The search described here concerns the biaxial strain in the (0001) plane at which the maximum zone-centre phonon frequency without LO shift of Hg2SeS (P3m1) attains 228.95 cm⁻¹, allowing a deviation of 0.50 cm⁻¹. It relies on calculations with PBE, run in CP2K 2026.2. Calculations can be performed only at the following settings: -2.25, -1.5, -0.75 and 0 %.

A first calculation is carried out at 0 % and returns 226.16 cm⁻¹.

A result below the target at the outermost setting leaves only one direction open for the search. The calculation proceeds to -0.75 %, which gives 228.95 cm⁻¹. This agrees with the target within the tolerance, so no further calculation is required.